Strain along [100] under uniaxial stress as a control on the volume per atom of FeSi2 (P4/mmm)

To determine the strain along [100] under uniaxial stress that gives FeSi2 (P4/mmm) a volume per atom of 12.419 Å³ (within 0.010 Å³), I performed calculations with LAK in VASP 6.6.1. Calculations are available only at the following settings: -1.5, -0.75, 0, +0.75 and +1.5 %.

The run at 0 %, with which I began, gives 12.363 Å³. It is known that stretching a crystal usually gives it more volume. With the current value too low, this points me towards +0.75 %, where the result is 12.422 Å³. This meets the target of 12.419 Å³ within the tolerance, which concludes the search.